So for PdPtSi2 (Pmn2_1), we're looking for the strain along [010] under uniaxial stress where the density comes out at 9.730 g/cm³, within 0.005 g/cm³. The runs are PBE, done in CP2K. The choices are -1, 0, +1 and +2 %. Those are the only settings we can run.

The first run is at +2 %, and it gives 9.656 g/cm³. Right now we are too low. Here is the physics: stretching a crystal usually lowers its density. That points to +1 %. The result is 9.691 g/cm³.

The straight line through the last two results reaches the target near −0.1 %. So next is 0 %, the closest we have. That gives 9.727 g/cm³. That is inside the tolerance. We end the search after three runs.